We want the biaxial strain in the (001) plane at which LiH (rock salt) has a volume per atom of 7.851 Å³, within 0.030 Å³. The calculations for this are done with PBEsol in VASP. We can only run the calculations at the following settings: -2, -1, 0, +1 and +2 %. Values in between are not available.

For a start, we try −2 %, which gives 7.561 Å³. The current result is too low. We can use what we know, namely that stretching a crystal usually gives it more volume, to pick 0 % as the next setting. It gives 7.839 Å³. We have hit the target of 7.851 Å³ closely enough, so no more runs are needed. In total the search took two runs.